Goal: find the strain along [11-20] under uniaxial stress at which the volume per atom of LiO (P6_3/mmc) equals 8.256 Å³ to within 0.006 Å³. Method: PBEsol calculations in SIESTA. Only the following settings can be used in a run: -0.8, 0, +0.8 and +1.6 %.

At +0.8 %, the first run gives 8.212 Å³. At this point the result is too low. It is known that stretching a crystal usually gives it more volume. Applying this, the next setting is +1.6 %, and the run gives 8.254 Å³. The result meets the target of 8.256 Å³ within the tolerance. The search stops here.